**Finding the share of Ti replaced by Hf that sets the lattice parameter a of Ba2SrTi3O9 (Cmmm)**

This search determines the share of Ti replaced by Hf that brings the lattice parameter a of Ba2SrTi3O9 (Cmmm) to 5.616 Å (tolerance 0.010 Å). Each run is a PBEsol+U calculation in SIESTA. Runs are available only at 0, 33.3, 66.7 and 100 %.

We begin at 100 % and obtain 5.852 Å. With the first run at an end of the range and its result too high, the remaining candidates lie on one side. 33.3 % is run next and gives 5.693 Å.

A straight line through the last two runs reaches the target at about 1 %. The nearest available setting, 0 %, gives 5.622 Å. The value falls inside the tolerance, and the search ends here.

All runs are collected in the following table, in the order of calculation.

| share replaced (%) | a (Å) |
|---|---|
| 100 | 5.852 |
| 33.3 | 5.693 |
| 0 | 5.622 |